This section determines the share of Zr replaced by Ta that gives Zr5Te4 (I4/m) a distance to the site's neighbours of 3.1312 Å, within 0.0090 Å, from r2SCAN calculations in the unnamed plane-wave code. The available settings are limited to 0, 4, 6.67 and 10 %.

At 4 %, the first calculation yields 3.1021 Å. The value falls short of the target. To find the direction, we run a second calculation at 0 %, which gives 3.1473 Å. No setting meets the tolerance. The target of 3.1312 Å lies between the results for 0 % and 4 %, which are neighbouring settings, but neither result falls within the tolerance. The closer of the two is 0 %, with 3.1473 Å. A linear interpolation between the two results reaches the target at about 1.4 %.